**Search over strain along [1-100] under uniaxial stress for a prescribed density of SiGe3 (P-6m2)**

This section describes a search for the strain along [1-100] under uniaxial stress that brings the density of SiGe3 (P-6m2) to 4.635 g/cm³, within 0.004 g/cm³. All runs use PBEsol in GPAW 26.7.0. Calculations are available only at the following settings: -1, 0, +1 and +2 %.

The first run, at 0 %, gives 4.608 g/cm³.
The present value is too low. As stretching a crystal usually lowers its density, the appropriate next setting is −1 %. The calculation at this setting gives 4.633 g/cm³.
This value agrees with the target of 4.635 g/cm³ within the tolerance, so no further run is required.